We're looking among 11 crystals of three elements for one with a mean nearest-neighbour distance of 2.00 Å, to within 0.05 Å. We work through them one by one, using PET-OMat-S in UPET. Here's the mean atomic mass of each candidate, which we already know:

| candidate | mean atomic mass (u) |
|---|---|
| In12FeOs3 (Amm2) | 125.27 |
| Cu2SiSe3 (Cc) | 65.35 |
| FeIrP (Amm2) | 93.01 |
| Nb2Cu3Ag (R-3m) | 80.72 |
| W2TeO9 (P4/mmm) | 53.27 |
| Y5Pt2Bi (I4/mcm) | 130.46 |
| Al7InN8 (P3m1) | 25.98 |
| Ba3Te2Se (P-6m2) | 124.36 |
| ScTaO4 (P2_1/c) | 48.32 |
| W2PN3 (Cm) | 73.45 |
| Sr3SbAs (Pm-3m) | 91.91 |

For crystals of three elements, a higher mean atomic mass has mostly gone with a larger mean nearest-neighbour distance in earlier results, so that's a useful guide here.

The first candidate is FeIrP, which gives 2.25 Å. The value being too high, the search turns to Nb2Cu3Ag, which has a lower mean atomic mass (80.72 u). Its calculated value is 2.64 Å. So Nb2Cu3Ag took us further from the target, even though mean atomic mass said otherwise. Mean atomic mass is only a rough guide, and the search continues. Since the result is above the target, we pick ScTaO4 with its lower mean atomic mass of 48.32 u. That gives 1.97 Å. That matches the target of 2.00 Å within the tolerance, so this crystal is the one we wanted.